# Number of layers as a means of setting the electron affinity of HfSe2 (CdI2 type)

At what number of layers does the electron affinity of HfSe2 (CdI2 type) reach 4.42 eV, within 0.01 eV? We answer this with PBE0@PBE calculations in GPAW 26.7.0. The crystal structures had been relaxed with PBE+D3(BJ) before these calculations. Runs are limited to 1, 2, 3 and 4 layers, and no intermediate settings are available.

We begin at 2 layers, which gives 4.38 eV. As the result is too low and the direction of change is not yet known, a second calculation follows at 1 layer. It yields 4.30 eV.

Reversing direction after a step that went the wrong way, we run at 3 layers and find 4.42 eV. This lies within the tolerance, and the search is complete after three runs in total.